The question here is at which biaxial strain in the (111) plane the strain normal to the plane of Sr2ZrTiO6 (Fm-3m) reaches -1.045 %, within 0.100 %, and we answer it with PBEsol calculations in GPAW. What we have to work with is a fixed set of settings, namely -2, -1, +1 and +2 %.

We start at +1 %, which gives -0.776 %. The value so far is too high, and since a crystal that is stretched in a plane usually gets thinner across it, the next setting to try is +2 %, which gives -1.495 %. No available setting reaches the target. Between +1 % and +2 %, which are neighbours, the results straddle -1.045 % without either landing within the tolerance. The closer result belongs to +1 %, at -0.776 %, and if we draw a straight line between the two points, the target falls at about +1.4 %.